Among 14 crystals of space group Cm, we look for an effective hole mass of 1.846 mₑ, allowing 0.050 mₑ. Candidates are calculated one after another with PBE in GPAW 26.7.0. All structures had been relaxed with PBEsol before these calculations.

Earlier calculations provide the following minimum direct gaps for the candidates.

| candidate | minimum direct gap (eV) |
|---|---|
| Mg2ZnHgTe4 | 1.0 |
| Al7SbAs2P4 | 0.7 |
| Ga2InP3 | 1.2 |
| AlGa2As2P | 1.4 |
| Bi3SbTe3S3 | 0.7 |
| ZnCd3HgS5 | 0.8 |
| Zn3Cd3Te5S | 0.7 |
| Ga3SbAsP | 0.5 |
| K4AgAuSbAs | 1.2 |
| AlGaInP3 | 1.7 |
| Mg2ZnHgS4 | 1.6 |
| Ga6SbAs2P3 | 0.4 |
| ZnCd3HgSe5 | 0.3 |
| Ba3HfAl2O8 | 3.1 |

Earlier results for crystals of space group Cm show that those with a larger minimum direct gap mostly have a larger effective hole mass, which guides our choice among them.

Our first calculation, for Zn3Cd3Te5S, yields 0.208 mₑ.

Since the value falls short, we try Ba3HfAl2O8, whose minimum direct gap is larger at 3.1 eV. It gives 1.816 mₑ.

That matches the target of 1.846 mₑ, so this is the crystal sought.